On the pressure required for a given band gap in RbAgI2 (P-3m1)

The question addressed here is what pressure gives RbAgI2 (P-3m1) a band gap of 2.301 eV, allowing a deviation of 0.010 eV. It is answered by calculations with WC in SIESTA. The available settings are limited to 0, 1, 2, 3 and 4 GPa.

Starting at 4 GPa, the calculation returns 2.481 eV. The value from the first run, taken at an end of the range, was too high. Since the search cannot go further in that direction, it proceeds to 2 GPa, where the value is 2.366 eV. A linear estimate from the last two results places the target near 0.9 GPa, so the next run is made at 1 GPa, yielding 2.297 eV. As this lies within the tolerance around the target value, 2.301 eV, the search stops here after three runs.